**Searching among crystals that contain aluminium for a prescribed transverse speed of sound**

The question here is which of 12 crystals that contain aluminium has a transverse speed of sound of 2.96 km/s, within 0.05 km/s. The transverse speed of sound is calculated with LDA in CP2K, for one candidate at a time.

The table below gives the volume per atom of every candidate, taken from earlier calculations.

```
candidate         volume per atom (Å³)
InAlSb2 (P-4m2)                 30.903
Al3GaBiAs3 (R3m)                24.277
Al4As3P (Amm2)                  21.719
ZnAlGaSe4 (I-4)                 22.922
AlIn3N4 (P-43m)                 13.825
ScAlAs2 (P3m1)                  24.712
Al2SbAs (R3m)                   25.290
Al2GaAs2P (P3m1)                21.490
AlAs (wurtzite)                 22.318
AlInSbAs (P3m1)                 27.905
Al3SbAsP (P3m1)                 23.413
Al6SbAs4P (C222)                22.825
```

Earlier results for crystals that contain aluminium show that those with a larger volume per atom mostly have a lower transverse speed of sound. This guides the choice among the candidates.

A first calculation, for Al4As3P, gives 3.57 km/s.

Being too high, this points towards a larger volume per atom. The candidate Al2SbAs, with a volume per atom of 25.290 Å³, gives 2.97 km/s.

The calculation for Al2SbAs gives 2.97 km/s, which meets the target, so Al2SbAs is the crystal sought.